This search covered 17 crystals that contain lead and sought a longitudinal speed of sound of 2.57 km/s, within 0.10 km/s. Each candidate was calculated individually with PBEsol using VASP.

The volume per atom of each candidate, known from earlier calculations, is listed below.

| candidate | structure | volume per atom (Å³) |
|---|---|---|
| ZrPb2O6 | P-3m1 | 12.070 |
| BaPbTe2 | P4/mmm | 37.913 |
| RhPb | R-3m | 19.119 |
| Si3PbC4 | Pmm2 | 11.918 |
| SnPbTe2 | P4/mmm | 32.332 |
| Pb3SeS2 | P-3m1 | 26.583 |
| SrPb3 | Cu3Au type | 30.138 |
| Cs2Pb2O3 | R-3m | 26.752 |
| CaPb3Te4 | Pm-3m | 33.054 |
| Pb4Te3Se | Pm-3m | 32.226 |
| PbTiO3 | P4mm | 12.582 |
| CsPbBr3 | cubic perovskite | 40.468 |
| CdPb3Te4 | R-3m | 31.700 |
| Pb2SeS | C2/m | 27.030 |
| Ba2ZrPbO6 | Fm-3m | 15.168 |
| CaMo2PbO8 | I-4 | 13.775 |
| Ca2Pb | antifluorite | 35.576 |

Among crystals that contain lead, a larger volume per atom had mostly gone with a lower longitudinal speed of sound in earlier results, and this was used to select the next candidate.

First, 3.38 km/s was obtained for SnPbTe2.

Since the value exceeded the target, the next candidate was chosen with a larger volume per atom. The calculation for BaPbTe2 (37.913 Å³) yielded 3.04 km/s.

The result exceeded the target, so a candidate with a larger volume per atom was calculated next. For CsPbBr3, with 40.468 Å³, the result was 2.63 km/s.

This crystal was accordingly the one sought, and no further candidates were examined after three runs.